The task is to find, among 17 crystals of four elements, a crystal whose minimum direct gap is 1.74 eV to within 0.06 eV. Each candidate is calculated separately using GPAW with LDA. Before these calculations, the structures had been relaxed with rev-vdW-DF2. The mean atomic mass of each candidate is already known and is listed below.

| candidate | structure | mean atomic mass (u) |
|---|---|---|
| Ge2Pb2TeSe3 | Pm | 115.52 |
| WMoTe3Se | Pm | 123.59 |
| WMoTe3S | Pmc2_1 | 115.77 |
| CuBiNF | P3m1 | 76.38 |
| MoSiN2Cl4 | Amm2 | 36.73 |
| MgGe2SnO4 | Cm | 44.03 |
| TiPbSO2 | Pmm2 | 63.83 |
| PtSnSe2S2 | P2/m | 89.31 |
| Ge2BiSb3Te8 | Pm | 124.31 |
| TiSn3SeS7 | P3m1 | 58.95 |
| GeBi2Sb2Te7 | P3m1 | 135.61 |
| ScInAsCl | R3m | 67.54 |
| KGaBr2Cl2 | C2/m | 56.59 |
| AlGaBN3 | P3m1 | 24.92 |
| Pb8Te2Se3S3 | Pm | 140.37 |
| MoSiBr4N2 | Amm2 | 58.96 |
| SnPbTeS | Amm2 | 121.39 |

Earlier results for crystals of four elements show that those with a higher mean atomic mass mostly have a smaller minimum direct gap, and I used this to guide my choice.

Starting with ScInAsCl, I get 1.47 eV for the minimum direct gap. The value is below the target. I therefore chose MgGe2SnO4, with its lower mean atomic mass of 44.03 u, and got 1.42 eV. The result for MgGe2SnO4 moved away from the target, against the rule of thumb, so the mean atomic mass is not all that counts. I continue the search. Since the result is too low, I moved to AlGaBN3, whose mean atomic mass is lower at 24.92 u. The result is 1.82 eV. A straight line through the last two results puts the target at a mean atomic mass of about 28.74 u. Of the remaining candidates, MoSiN2Cl4 comes nearest (36.73 u), and it gives 1.72 eV. This is the crystal I was looking for, so the search ends after four runs.